Going through crystals that contain gold to hit a chosen elastic constant C11

Here we have 11 crystals that contain gold, and we want the one whose elastic constant C11 is 180.8 GPa, within 6.0 GPa. We'll compute elastic constant C11 candidate by candidate with MACE-MPA-0 in MACE. For each candidate, the volume per atom is already known from earlier calculations, as shown in the table.

| candidate | structure | volume per atom (Å³) |
|---|---|---|
| In4CuAu | I422 | 21.72 |
| CoCuAu | P3m1 | 14.04 |
| Mn2Au3Ir3 | P-4m2 | 15.57 |
| LaAl7Au3 | R-3c | 18.78 |
| InAuPd2Sn | P3m1 | 20.05 |
| Ni4Ag2Au3Sn3 | P-3m1 | 16.39 |
| YAlAu | half-Heusler | 24.50 |
| Fe2CuAuSb2 | P-4m2 | 17.03 |
| AuPdSn2 | P-31m | 22.22 |
| Cu2Au4Pd3Sn3 | P3m1 | 20.38 |
| NiAuPdSn | P3m1 | 18.96 |

So to pick the next candidate, we lean on what earlier results show for crystals that contain gold: those with a larger volume per atom mostly have a lower elastic constant C11.

We start with Mn2Au3Ir3, and its elastic constant C11 comes out at 244.7 GPa.

The value being too high, the search turns to NiAuPdSn, which has a larger volume per atom (18.96 Å³). Its calculated value is 104.3 GPa.

Fitting a straight line through the last two results, we'd want a volume per atom of roughly 17.11 Å³. Fe2CuAuSb2 comes closest among the rest at 17.03 Å³. It gives 87.9 GPa.

So Fe2CuAuSb2 took us further from the target, even though volume per atom said otherwise. Volume per atom is only a rough guide, and the search continues. Since the result is below the target, we pick Ni4Ag2Au3Sn3 with its smaller volume per atom of 16.39 Å³. That gives 177.7 GPa.

So the search stops here: this crystal is the one, found after four runs.